Which of 13 crystals of space group Cm that contain germanium has a band gap of 0.88 eV, within 0.20 eV? To find out, we calculate the band gap for one candidate after another with G0W0@PBE in VASP 6.6.1. The geometries were taken from an earlier relaxation with PBEsol. The following table lists the mean atomic mass of all candidates, which is already available.

| candidate | mean atomic mass (u) |
|---|---|
| NaLiMgGeO4 | 23.86 |
| Y2HfGeO7 | 49.18 |
| Cs2Ge2I3Br3 | 103.15 |
| Y2SiGeO7 | 35.50 |
| SiGe | 50.36 |
| GeSnTe2 | 111.63 |
| Al2SiGeO7 | 24.24 |
| Ga2SiGeO7 | 32.01 |
| Ge2Bi2Te5 | 133.47 |
| Na4SiGeO6 | 24.06 |
| Si3GeSn2 | 65.72 |
| Ge3SnTe4 | 105.88 |
| Cs2Ge2Br3Cl3 | 75.71 |

Earlier results for crystals of space group Cm that contain germanium show that those with a higher mean atomic mass mostly have a smaller band gap, and this guides which candidate to try next.

For Cs2Ge2Br3Cl3, the first candidate, the calculation yields 1.47 eV.

The target lies below this value. The next crystal should have a higher mean atomic mass, and Cs2Ge2I3Br3, at 103.15 u, is chosen. Its result is 0.96 eV.

That matches the target of 0.88 eV closely enough, and this crystal is the one the search was after.